There are 14 films with (11-20) faces. We need one with an ionisation energy of 4.4 eV within 0.1 eV. Each candidate is run separately with LDA in the unnamed code.

From earlier calculations, the mean nearest-neighbour distance of every candidate is known. It is listed below.

```
candidate         crystal structure    film  mean nearest-neighbour distance (Å)
ScInCdO4(11-20)                 R3m   5.1 Å                                2.019
Al2GaP3(11-20)                 P3m1   5.8 Å                                2.321
BN(11-20)                  wurtzite   7.7 Å                                1.483
LaYO3(11-20)                  P-3m1   5.6 Å                                2.211
Li3Sb(11-20)               P6_3/mmc   6.8 Å                                2.606
GaAlP2(11-20)                  P3m1   3.8 Å                                2.270
Al2InBSb4(11-20)                R3m   4.2 Å                                2.456
Ga2BiAs(11-20)                  R3m   4.2 Å                                2.459
NaNbO3(11-20)                   R3c   5.4 Å                                1.947
MgSiO3(11-20)                   R-3   4.7 Å                                1.747
AlGaBiAs(11-20)                 R3m  12.6 Å                                2.507
In4As3N(11-20)                  R3m  10.2 Å                                2.410
In3AsP2(11-20)                 P3m1   8.3 Å                                2.518
Ga3AsP2(11-20)                 P3m1   7.7 Å                                2.328
```

In earlier results for films with (11-20) faces, mean nearest-neighbour distance and ionisation energy mostly move in opposite directions. A larger mean nearest-neighbour distance points to a lower ionisation energy. The next candidate is picked on that basis.

1. In4As3N(11-20) is calculated first and gives 5.1 eV.
2. The result is above target. We move to a larger mean nearest-neighbour distance and pick Li3Sb(11-20) (2.606 Å). Result: 4.4 eV.

This crystal fits the target 4.4 eV. The search ends here, after two runs.